# Search over strain along [100] under uniaxial stress for a prescribed uniaxial stress of Ti3NbO8 (C2/m)

Objective: find the strain along [100] under uniaxial stress at which the uniaxial stress of Ti3NbO8 (C2/m) reaches -1.654 GPa within 0.300 GPa. Each run is a PBE calculation in Quantum ESPRESSO 7.5. Runs are available only at the following settings: -2.4, -1.2, +1.2 and +2.4 %.

The initial calculation at +1.2 % yields 1.673 GPa. Because more stretching needs more tensile stress, and the value obtained so far is too high, the search moves to -2.4 %. This run gives -3.175 GPa.

A straight line through the two most recent results crosses the target at approximately -1.3 %. Calculated at -1.2 %: -1.599 GPa. This meets the target within the tolerance, which concludes the search.